Calculations with PBEsol in Quantum ESPRESSO were used to establish the biaxial strain in the (001) plane at which BeSe (zinc blende) attained a Poisson's ratio of 0.2349, with a tolerance of 0.0007. The grid of settings comprised -2.25, -1.5, -0.75 and 0 % only.

Starting at 0 %, we obtained 0.2257. The starting run was made at the end of the available range, and its value was too low. Only settings on one side were left, and -1.5 % was tried next. It gave 0.2350. The result met the target of 0.2349 within the tolerance, so no further runs were made. The setting at which exactly 0.2349 would be reached, interpolated between the runs, was about -1.484 %.